Calculations with SevenNet-0, carried out in SevenNet, were used to determine the pressure at which the lattice parameter c of TiTa2Nb2Ru5 (P4/mmm) equals 16.4455 Å within 0.0100 Å. The search is restricted to the computed settings, namely 0, 2.5, 5 and 7.5 GPa.

Starting at 0 GPa, the value obtained is 16.5799 Å. As pressure usually shortens the lattice parameters, and the value obtained so far was too high, the search continued with 5 GPa. The result was 16.4395 Å. The search therefore ends, having required two runs in total. By interpolation between runs, the setting for exactly 16.4455 Å is about 4.79 GPa.